Using PBEsol in GPAW, we calculate the mean nearest-neighbour distance of Al8Cu3Ru (C222) at several values of the biaxial strain in the (010) plane until it reaches 2.5305 Å, within 0.0020 Å. Calculations are available only at 0, +1.2, +2.4 and +3.6 %, so the answer has to be chosen from among these settings.

We begin at 0 % and obtain 2.5204 Å. As the value we have is too low, we use the fact that stretching a crystal usually moves its atoms apart to decide where to go next. This points to +2.4 %, for which the calculation gives 2.5430 Å. The linear estimate from the last two runs is about +1.1 %, so the next run is at the nearest available setting, +1.2 %. It gives 2.5316 Å. With this result inside the tolerance, the search is finished.